Task: among 10 crystals that contain cobalt, locate one whose density lies within 0.090 g/cm³ of 6.766 g/cm³. Each candidate gets its own SevenNet-l3i5 calculation in SevenNet 0.13.0. For guidance we list the known mean atomic mass of each candidate:

| candidate | structure | mean atomic mass (u) |
|---|---|---|
| Co2Si | antifluorite | 48.65 |
| Zr3Co3SiGe2 | P-6 | 69.31 |
| NbMnInCo | F-43m | 80.40 |
| Fe2CoSn | F-43m | 72.33 |
| Ba2TaCoO6 | P4/mmm | 61.05 |
| Al4CoNi2Pt | I4/mmm | 59.92 |
| MnCoNi2 | F-43m | 57.81 |
| CoSbO4 | I-4m2 | 40.78 |
| FeCoNi | Pmm2 | 57.82 |
| Co6NiPd | Pmn2_1 | 64.84 |

The choice follows a trend from earlier results: in crystals that contain cobalt, the mean atomic mass and density mostly rise together, so a higher mean atomic mass points to a higher density.

We begin the search at NbMnInCo, which yields 9.046 g/cm³.

The result lies above the target. Next is Al4CoNi2Pt, whose mean atomic mass is lower (59.92 u), and it yields 7.818 g/cm³.

We fit a straight line to the last two results and find a mean atomic mass of about 42.38 u. Among the rest, CoSbO4 (40.78 u) is nearest. It gives 5.463 g/cm³.

From the last two results, a straight line places the target at a mean atomic mass of about 51.37 u. Co2Si, with 48.65 u, lies closest and yields 6.704 g/cm³.

That settles it. This crystal is the one sought, found after four runs.